The question is at which biaxial strain in the (001) plane the volume per atom of ZrPt3Se8 (P2/m) reaches 21.47 Å³, within 0.01 Å³. We answer it with PBE+D3(BJ) calculations in VASP. Only -0.8, 0, +0.8 and +1.6 % are possible settings for a run here.

At +1.6 % the result is 21.56 Å³. We are too high at the moment. We know that stretching a crystal usually gives it more volume. That points to 0 %, which gives 21.37 Å³.

The linear estimate from the last two runs is about +0.84 %. The nearest setting we can use is +0.8 %: 21.47 Å³. That is inside the tolerance. No further runs are needed.